Which of 10 crystals that contain aluminium has a band gap of 1.6 eV, within 0.1 eV? Calculations with r2SCANh in VASP are run for one candidate at a time. Before these calculations, all structures had been relaxed with PBE.

The table below lists the candidates together with their mean atomic mass, which is already known.

\begin{tabular}{lrr}
\hline
candidate & structure & mean atomic mass (u) \\
\hline
AlH3 & R-3c & 8 \\
Al2GaAs3 & P3m1 & 58 \\
Al2GaP3 & P3m1 & 36 \\
ScAl3N4 & Cc & 23 \\
BaZrAl2O6 & R32 & 38 \\
AlCuO2 & P6\_3/mmc & 31 \\
Al2GaInN4 & P1 & 37 \\
Al4SbAsP2 & Cm & 46 \\
YScAlN3 & P3m1 & 34 \\
ScAl3N4 & Pm & 23 \\
\hline
\end{tabular}

In crystals that contain aluminium, the band gap and the mean atomic mass have mostly varied in opposite directions in earlier results. The search relies on this tendency when choosing candidates. For the first candidate, Al2GaP3, the band gap is 2.4 eV. Too high a value calls for a higher mean atomic mass. The candidate Al4SbAsP2, with 46 u, is calculated next and gives 1.6 eV. It meets the target of 1.6 eV within the tolerance. The search ends after two runs.